Search over biaxial strain in the (0001) plane for a target mean nearest-neighbour distance of CdS (wurtzite)

Task: find the biaxial strain in the (0001) plane at which CdS (wurtzite) has a mean nearest-neighbour distance of 2.502 Å ± 0.002 Å, using LDA in GPAW 26.7.0. No setting other than -1.2, 0, +1.2 and +2.4 % can be run.

A first calculation at 0 % yields 2.489 Å. The value so far is too low. Since stretching a crystal usually moves its atoms apart, the next setting is +1.2 %, which gives 2.501 Å. The result is close enough to 2.502 Å, and the search ends here.